Which biaxial strain in the (001) plane gives the target strain normal to the plane for TaNbN (Cm)

I wanted to find the biaxial strain in the (001) plane at which TaNbN (Cm) had a strain normal to the plane of -0.679 %, to within 0.100 %, and ran PBEsol calculations in VASP to find it. The set of settings open to calculation was -1.5, -0.75, +0.75 and +1.5 %, and nothing else.

My first run was at -1.5 %. It gave 1.300 %. The result so far was too high, and a crystal that is stretched in a plane usually gets thinner across it. That pointed to -0.75 % as the next setting, which gave 0.669 %.

The last two runs, joined by a straight line, pointed to about +0.85 %. The closest setting I could use was +0.75 %, and it gave -0.669 %. The result was within the tolerance, which ended the search after three runs.